### In-plane stress of ZrTiO4 (Cmmm) as a function of biaxial strain in the (001) plane

We want the biaxial strain in the (001) plane at which ZrTiO4 (Cmmm) has an in-plane stress of 4.41 GPa, give or take 0.50 GPa. I used rigid-ion Morse in LAMMPS 22 Jul 2025 to find it. I can only run it at -1, -0.5, +0.5 and +1 %.

Starting at -0.5 %, I got -2.35 GPa.
The current value is too low. The relevant fact here is that more stretching needs more tensile stress. Following it, the next setting is +1 %. That run gives 4.50 GPa.
This one is within the tolerance. The search is finished.
For exactly 4.41 GPa, interpolation between the runs gives about +0.980 %.